At which biaxial strain in the (0001) plane does the band gap of AlBN2 (R3m) come to 3.15 eV, within 0.01 eV? This is found out here by a series of calculations with LDA, carried out in GPAW. A different method, PBEsol, had been used to relax the crystal structures before these calculations were made. Runs are restricted to a fixed set of settings, namely -1.6, -0.8, 0, +0.8 and +1.6 %.

At 0 %, the first run gives 3.05 eV. The result is too low, but with only one run it is not known which way the setting should be changed. A second run is therefore made at -1.6 %, and 2.90 eV is obtained. If a straight line is drawn through the last two results, the target is reached at about +1.07 %. The run is made at the nearest available setting, +0.8 %, and gives 3.11 eV. From the last two runs, a straight line gives about +1.26 % for the target. The closest available setting, +1.6 %, is chosen, and 3.15 eV is found. The target is therefore met within the tolerance, and the search ends here after four runs.